The mean nearest-neighbour distance of Sc3TiN4 (Pm-3m) should come to 2.222 Å, within 0.001 Å. Runs with r2SCAN in the unnamed code search for the strain along [111] under uniaxial stress that gives it. Settings are limited to 0, +1, +2 and +3 %.

The first run, at 0 %, gives 2.212 Å. Stretching a crystal usually moves its atoms apart. With the current value too low, the next setting is +2 %, which yields 2.221 Å. This meets the target of 2.222 Å within tolerance, and no further runs are needed.